The uniaxial stress of Ga2In3Sb5 (Cm) as a function of strain along [100] under uniaxial stress

The question here: at what strain along [100] under uniaxial stress does the uniaxial stress of Ga2In3Sb5 (Cm) reach -1.46 GPa, within 0.20 GPa? We answer it with PET-MAD-S 1.6+D3(BJ) calculations in UPET. Keep in mind that the runs are limited to -2.4, -1.2, +1.2 and +2.4 %.

We start at +2.4 % and get 1.76 GPa. So far the result is too high. We know that more stretching needs more tensile stress. That points us to +1.2 %, and this run gives 0.88 GPa. Going by a straight line through the two latest runs, the target sits at about -2.0 %. We run at -2.4 % and obtain -1.78 GPa. Since -2.4 % and +1.2 % bracket the target, the next run is at -1.2 %, between them, and gives -0.88 GPa. The results for the neighbouring settings -2.4 % and -1.2 % bracket -1.46 GPa, but both fall outside the tolerance. The nearest is -2.4 %, at -1.78 GPa. If we interpolate in a straight line, the target sits at about -2.0 %.